We calculate the maximum gap near the Fermi level of 10 iodine-doped crystals that contain sulfur with PBEsol in GPAW 26.7.0, one candidate at a time, until one comes within 0.050 eV of 0.277 eV.

Each candidate's distance to the site's neighbours is known from previous calculations and is listed below.

| candidate | crystal structure | defect | mean distance to neighbours (Å) |
|---|---|---|---|
| CdS | zinc blende | I-doped, cell of 32 atoms | 2.9584 |
| InS | – | I-doped, sheet, cell of 36 atoms | 2.9642 |
| Cd5Te4S | R3m | I-doped, cell of 30 atoms | 3.0168 |
| AlGaTeS2 | Imm2 | I-doped, cell of 30 atoms | 2.6599 |
| Mn2SeS | R-3m | I-doped, cell of 28 atoms | 2.9238 |
| HfSeS | – | I-doped, sheet, cell of 36 atoms | 2.9838 |
| HfS2 | – | I-doped, sheet, cell of 36 atoms | 2.9913 |
| Ge4Se3S | – | I-doped, sheet, cell of 32 atoms | 3.0211 |
| Al4Te2SeS | – | I-doped, sheet, cell of 32 atoms | 2.8916 |
| Cd4TeSeS2 | I-42m | I-doped, cell of 32 atoms | 2.9783 |

Among iodine-doped crystals that contain sulfur, a larger distance to the site's neighbours has mostly gone with a smaller maximum gap near the Fermi level in earlier results, and the search uses this to choose candidates.

To begin, we calculate I-doped InS and obtain 1.759 eV.

Too high, so we pick a candidate with a larger distance to the site's neighbours. I-doped Ge4Se3S has 3.0211 Å and gives 0.251 eV.

That matches 0.277 eV within the tolerance, so this crystal is the one, found after two runs.